Task: find the strain along [100] under uniaxial stress at which the band gap of LaBrCl2 (Pm) reaches 4.187 eV within 0.005 eV, using r2SCAN calculations in VASP. Before these calculations, the structures were relaxed using PBEsol. The available settings are -3, -1.5, 0, +1.5 and +3 %, and no others.

At -3 %: 4.231 eV. Since the first run, at an end setting, already gave a value that is too high, only one side is left. Next: -1.5 %, giving 4.217 eV.

The last two runs, joined by a straight line, point to about +1.7 %. At +1.5 %, the closest available, the result is 4.155 eV. Drawing a straight line through the last two results gives roughly 0.0 %. The closest setting, 0 %, yields 4.186 eV. The result is close enough to 4.187 eV, so the search is complete after four runs.